# The maximum atomic spin moment of films that contain sulfur: locating a chosen value

Here 15 films that contain sulfur are searched for a maximum atomic spin moment of 6.825 μB, within 0.300 μB, with one candidate at a time calculated by PBEsol in the unnamed code.

For each candidate, earlier calculations give the mean nearest-neighbour distance shown in the table.

```
candidate           crystal structure                    film  mean nearest-neighbour distance (Å)
CsCrS2(11-20)                    R-3m                   7.3 Å                               2.5686
V2SO3(100)                          –   9 Å, S at the surface                               1.9016
Sr2FeCuSO3(100)                P4/nmm                   3.8 Å                               2.1059
CaFeSO(11-20)                  P6_3mc                   3.7 Å                               1.9870
Ba2TiMnSe5S(10-10)                  –  12 Å, S at the surface                               2.5681
Ba2CuP2S2O6(001)                    –  13 Å, S at the surface                               1.8214
V5S2O8(100)                         –  11 Å, S at the surface                               1.8953
Ti3SO5(110)                         –  10 Å, S at the surface                               1.9643
VTl2CS(11-20)                   P-6m2                   3.5 Å                               2.2814
Ba3IrSO5(010)                       –  12 Å, S at the surface                               2.1509
GdS(110)                    rock salt                   7.8 Å                               2.7123
Sr2CoCu2S2O2(100)              I4/mmm                   3.8 Å                               2.1664
GaMo4S8(001)                    F-43m                   4.8 Å                               2.2998
Ti2Nb2SO7(100)                      –  13 Å, S at the surface                               1.9712
Gd2SO2(0001)                        –  12 Å, S at the surface                               2.4363
```

For films that contain sulfur, earlier results indicate that the maximum atomic spin moment is mostly larger where the mean nearest-neighbour distance is larger. The search uses this as a guide.

The first candidate is Ti3SO5(110), and its maximum atomic spin moment comes out as 0.190 μB. With the result below the target, GdS(110) is chosen for its larger mean nearest-neighbour distance of 2.7123 Å. It gives 6.825 μB. The crystal thus meets the target within the tolerance, and the search ended.